Calculations with PET-OMat-S in UPET are used to find the share of Ge replaced by Si at which TiCo6Ge6 (P6/mmm) has a maximum zone-centre vibration frequency of 482 cm⁻¹, within 2 cm⁻¹. Runs are restricted to 33.3, 50, 83.3 and 100 %.

The first run, at 50 %, gives 430 cm⁻¹. A second run at 83.3 % is needed, because the first value is too low and one run gives no direction. It yields 483 cm⁻¹. This is within the tolerance, and the search ends after two runs.